### Which of the crystals that contain arsenic has the wanted transverse speed of sound?

Exercise: which of 15 crystals that contain arsenic has a transverse speed of sound of 3.030 km/s, within 0.050 km/s? The transverse speed of sound is calculated with PET-OMat-S in UPET, one candidate at a time.

The mean atomic mass of each candidate is already known. It is listed below.

| candidate | mean atomic mass (u) |
|---|---|
| TaNb3Sb2As2 (Pmm2) | 106.63 |
| V4MoAs4C (P3m1) | 61.14 |
| AlInAs2 (P3m1) | 72.91 |
| AlGaAsN (Pm) | 46.41 |
| TiAs (NiAs type) | 61.39 |
| Ti4MoAs4C (P3m1) | 59.91 |
| Zn3Ga3Sb2AsS3 (Cm) | 68.33 |
| Al2Ga2Sb3As (R3m) | 79.20 |
| AlIn2As2P (Imm2) | 72.91 |
| Ga3InAs2N2 (Fmm2) | 62.73 |
| InBAs2 (P-4m2) | 68.87 |
| Al2AsP (Pm) | 39.96 |
| Al3Ga2As2N3 (Cm) | 41.23 |
| LiMnAs (P4/nmm) | 45.60 |
| Na4Au2SbAs (Amm2) | 85.32 |

What do earlier results tell us? For crystals that contain arsenic, the transverse speed of sound is mostly lower when the mean atomic mass is higher. We pick candidates with this in mind.

1. The search begins with V4MoAs4C, which gives 3.722 km/s.
2. We are too high. A crystal with a higher mean atomic mass should help. Na4Au2SbAs has 85.32 u and gives 1.411 km/s.
3. A straight line through the last two results puts the target at a mean atomic mass of about 68.38 u. Of the crystals left, Zn3Ga3Sb2AsS3 comes nearest, with 68.33 u. It gives 2.582 km/s.
4. A linear estimate from the last two results gives a mean atomic mass of about 61.83 u. Among the crystals left, TiAs is nearest, at 61.39 u. There we get 3.057 km/s.

The search ends here, since this crystal is the one we looked for.